Tuning the volume per atom of Zn4Te2SeS (Amm2) by pressure

The target is a volume per atom of 24.89 Å³ for Zn4Te2SeS (Amm2), with a tolerance of 0.08 Å³. The setting varied is pressure, and each point is calculated with Stillinger-Weber in LAMMPS. Runs are restricted to 0, 2, 4 and 6 GPa, with no intermediate settings possible.

We start at 2 GPa and obtain 24.34 Å³. The value so far is too low. Since pressure lowers the volume per atom, the next run uses 0 GPa, which gives 24.91 Å³. The tolerance is met, and the search concludes. Exactly 24.89 Å³ would lie at about 0.07 GPa, interpolated between the runs.